Finding the pressure that gives La2PdO4 (I4/mmm) a chosen change in volume per atom

Using PBE in VASP, we look for the pressure that brings the change in volume per atom of La2PdO4 (I4/mmm) to −3.13 %, with a tolerance of 0.20 %. The available settings are limited to 2, 4, 6 and 8 GPa.

The first run, at 6 GPa, gives −4.39 %.

That is too low, and a single run doesn't tell us which way to go, so a second run is made at 4 GPa. It gives −3.04 %.

This lies within the tolerance around the target of −3.13 %, and the search stops after two runs.

By interpolation between the runs, the setting for exactly −3.13 % is close to 4.13 GPa.